This search looks for the biaxial strain in the (10-10) plane that gives Cd3SeS2 (P3m1) a volume per atom of 25.415 Å³, with a tolerance of 0.050 Å³. All runs use Stillinger-Weber in LAMMPS 22 Jul 2025. The available settings are limited to -3, -2, -1 and 0 %.

The first run, at 0 %, gives 25.759 Å³. It is known that stretching a crystal usually gives it more volume. The value so far being too high, −1 % was chosen next and gave 25.392 Å³. The target is reached at −1 %, with 25.392 Å³. In total, two runs were needed.